**Identifying a crystal with a specified maximum atomic spin moment among crystals of space group P4/mmm**

We sought the crystal among 9 crystals of space group P4/mmm whose maximum atomic spin moment is 2.71 μB, within 0.10 μB. The maximum atomic spin moment was calculated for one candidate at a time with revPBE in Quantum ESPRESSO. The crystal structures had been relaxed beforehand with a different method, PBE.

The density of states near the Fermi level of each candidate is known from earlier calculations and is listed below.

| candidate | DOS within 0.2 eV of the Fermi level (states/eV per atom) |
|---|---|
| Ba2TaFeO6 | 0.22 |
| NbFePb2O6 | 0.24 |
| Sr2HfRuO6 | 0.49 |
| CaFeO2 | 0.45 |
| FePbO2 | 0.55 |
| CrAlNi6 | 1.17 |
| Ba2TaRuO6 | 0.29 |
| AlNi6Ru | 1.03 |
| Ba2TaCoO6 | 0.28 |

In earlier results for crystals of space group P4/mmm, crystals whose density of states near the Fermi level is higher mostly have a smaller maximum atomic spin moment. We rely on this trend when selecting candidates. The first candidate was NbFePb2O6, with a maximum atomic spin moment of 3.38 μB. With the result above the target, we turned to CaFeO2, whose density of states near the Fermi level of 0.45 states/eV per atom is higher. It yielded 2.67 μB. It is therefore the crystal that was looked for. The search required two runs.